This run series determines the thickness of a film with (11-20) faces at which the band gap of RbSbF6 (R-3) reaches 6.286 eV, within 0.020 eV. Each run is an r2SCAN calculation in the unnamed plane-wave code. Calculations are restricted to the settings 3.9, 7.7, 11.6 and 15.5 Å.

At 7.7 Å, the first run gives 6.426 eV.

The value is too high. One run is not enough to know which way to go. A second run at 11.6 Å provides this. It gives 6.287 eV. The result is close enough to the target. The search finishes after two runs.